# Debye temperature across crystals that contain yttrium: finding a suitable candidate

Using LDA in Quantum ESPRESSO, we calculate the Debye temperature of 10 crystals that contain yttrium one by one until we find a value within 10.00 K of 205.79 K. Earlier calculations give the following values of mean nearest-neighbour distance for the candidates:

| candidate | structure | mean nearest-neighbour distance (Å) |
|---|---|---|
| YScGaInN4 | P2/m | 2.254 |
| Y2ScAlN4 | Cmmm | 2.204 |
| Y4AsP3 | Pm-3m | 2.797 |
| YPb3S4 | Pm-3m | 2.879 |
| YSc2InN4 | Pmm2 | 2.238 |
| YGaN2 | P3m1 | 2.000 |
| YAlIn2N4 | P2/m | 2.182 |
| Y3PbS4 | Pm-3m | 2.763 |
| YSe | rock salt | 2.821 |
| YS | rock salt | 2.708 |

Earlier results for crystals that contain yttrium show that those with a larger mean nearest-neighbour distance mostly have a lower Debye temperature. We use this to guide the choice of the next candidate.

We start with Y2ScAlN4. It gives 704.12 K. Since the value is too high, the next choice is YPb3S4, whose mean nearest-neighbour distance of 2.879 Å is larger. It yields 206.32 K. That result is within the tolerance, so this crystal is the one sought.